### A crystal with the wanted band gap among crystals that contain bismuth

This report tracks a search among 11 crystals that contain bismuth for a band gap of 2.77 eV within 0.10 eV, using PW91 in ABINIT 10.8.3, one candidate per run. The crystal structures were relaxed beforehand with PBE. The mean atomic mass of each candidate is already known:

| candidate | structure | mean atomic mass (u) |
|---|---|---|
| NaBiTe2 | P3m1 | 121.79 |
| ScGa2BiO6 | R3 | 48.94 |
| LaGa2BiO6 | R3 | 58.33 |
| YGa2BiO6 | R3 | 53.33 |
| YPtBi | half-Heusler | 164.32 |
| SnPbBi2 | P3m1 | 185.97 |
| NaBiTeSe | P3m1 | 109.64 |
| LuPtBi | half-Heusler | 193.01 |
| AlBiO3 | R3m | 56.79 |
| SrSnBi2O6 | R32 | 72.03 |
| SrAgBi | P6_3/mmc | 134.82 |

Earlier results for crystals that contain bismuth show that those with a higher mean atomic mass mostly have a smaller band gap. This guides the choice.

1. The first calculation, for NaBiTe2, gives 1.04 eV.
2. Too low. We move to a lower mean atomic mass and take ScGa2BiO6 (48.94 u), which gives 2.71 eV.

With the target, 2.77 eV, met, this is the crystal sought. The search ends after two runs.